**Finding the pressure at which LiH3CO3 (Pna2_1) reached the band gap we wanted**

The question was at which pressure the band gap of LiH3CO3 (Pna2_1) would reach 5.184 eV, within 0.008 eV, and we answered it with PBE+D3(BJ) calculations in the unnamed code. Only the settings 0, 1, 2 and 4 GPa are admissible for the calculations.

We started at 0 GPa and got 5.248 eV. That first run, at the outermost setting, gave a value that was too high. Nothing lay past it, so we went the other way to 1 GPa, and the result was 5.208 eV. Going by a straight line through the two latest results, the target sat at roughly 1.6 GPa. The closest setting on offer was 2 GPa, which came out at 5.168 eV. No available setting gave a result within the tolerance of the target. The two neighbours 1 GPa and 2 GPa straddled 5.184 eV, and 2 GPa was the closer of them, with 5.168 eV. A straight line through both results crossed the target near 1.6 GPa.